The work function of films with (100) faces and a search for a chosen value

We are looking for a crystal among 8 films with (100) faces whose work function is 4.067 eV to within 0.040 eV. The work function is calculated for one candidate after another, using optB88-vdW in SIESTA. Earlier calculations already give the mean nearest-neighbour distance of each candidate, as listed in the following table.

| candidate | crystal structure | film | mean nearest-neighbour distance (Å) |
|---|---|---|---|
| TiVNiGe(100) | Pmn2_1 | 4.2 Å | 2.392 |
| TiMoSi2(100) | P2_1/m | 9.7 Å | 2.527 |
| IrTe2(100) | C2/m | 10.1 Å | 2.646 |
| Ni2SiGe(100) | Pmn2_1 | 10.2 Å | 2.311 |
| NiSi(100) | Pnma | 10.3 Å | 2.302 |
| CuAgO(100) | P4_322 | 8.8 Å | 1.938 |
| SnSb(100) | I-4m2 | 6.1 Å | 3.139 |
| InAg3(100) | I4/mmm | 4.2 Å | 2.885 |

For films with (100) faces, earlier results show that the mean nearest-neighbour distance and the work function mostly move in opposite directions, so that a larger mean nearest-neighbour distance goes with a smaller work function. We used this trend to pick the next candidate. The first candidate is NiSi(100), and its work function comes out as 4.788 eV. The result is above the target. Following the rule of thumb, we turn to a larger mean nearest-neighbour distance and try InAg3(100) (2.885 Å), which gives 4.176 eV. That lies above the target, so we move to SnSb(100), which has a larger mean nearest-neighbour distance of 3.139 Å. The calculation gives 3.985 eV. In all, three runs were made. Read together with the rule behind the search, their results put the mean nearest-neighbour distance of the wanted crystal between 2.885 Å and 3.139 Å. No remaining candidate has a mean nearest-neighbour distance in that range, so the search ends without a result. The closest was SnSb(100), at 3.985 eV.